Among 10 crystals that contain palladium, we seek one with a minimum optical phonon frequency of 96 cm⁻¹ to within 3 cm⁻¹, calculating the minimum optical phonon frequency with PET-OMAD-S in UPET 0.3.1 for one candidate at a time.

Earlier calculations provide the volume per atom for every candidate, as summarised in the following table.

```
candidate,structure,volume per atom (Å³)
TiPdGe,P4/nmm,15.4
ZnPdF6,R-3,12.3
GaPd,P2_13,14.5
AuPd2Bi,Heusler,17.7
InAuPdSb,P3m1,21.0
CaPd2Si2,I4/mmm,17.0
LiPdRhBi,F-43m,16.0
K2PdC2,P-3m1,23.4
PdPtS2,Pmm2,18.3
Cs2PdF6,Fm-3m,20.1
```

For crystals that contain palladium, earlier data suggest that the minimum optical phonon frequency is mostly lower where the volume per atom is larger, which is used to direct the search. The search starts with PdPtS2, yielding 36 cm⁻¹. With the value too low, a smaller volume per atom is sought, and ZnPdF6 (12.3 Å³) is selected. It returns 132 cm⁻¹. A linear estimate from the last two results suggests that the target corresponds to a volume per atom near 14.6 Å³. The nearest remaining candidate is GaPd, with 14.5 Å³, which yields 94 cm⁻¹. Agreement with 96 cm⁻¹ is achieved within the tolerance, identifying this crystal as the one sought.